The aim is to find, among 11 crystals of four elements, one with a band gap of 2.755 eV to within 0.100 eV. Each candidate was calculated in turn with PBEsol in PySCF. Before the calculations, the structures were relaxed using PBE.

The table lists the known mean atomic mass of every candidate.

| candidate | mean atomic mass (u) |
|---|---|
| Ba2ZrTiO6 (P4mm) | 50.97 |
| ZrHf2SnO8 (Cmmm) | 57.91 |
| ZrHfSi2O8 (Cmm2) | 37.82 |
| AlIn3AsP3 (R3m) | 67.41 |
| GaInAsP (Pmm2) | 72.61 |
| Al2Ru3W3Si (P-6) | 104.09 |
| ZnCrAlFe (P4mm) | 50.05 |
| LuScAl2O6 (P-3m1) | 36.99 |
| YScInN3 (P3m1) | 48.45 |
| Hg2PbSeS2 (P3m1) | 125.25 |
| AlInAsP (Pmm2) | 61.92 |

Among earlier results for crystals of four elements, those with a higher mean atomic mass mostly have a smaller band gap, which guides the choice here.

For GaInAsP, the first candidate, the band gap is 0.000 eV.

Below the target, hence a lower mean atomic mass: LuScAl2O6, with 36.99 u, gives 3.631 eV.

A straight line through the last two results puts the target at a mean atomic mass of about 45.58 u. Of those left, YScInN3 comes nearest (48.45 u), and it gives 1.103 eV.

From the last two runs, a linear estimate points to a mean atomic mass of about 40.96 u. ZrHfSi2O8, with 37.82 u, is closest among the rest and yields 2.760 eV.

This is the crystal sought, so the search ends here.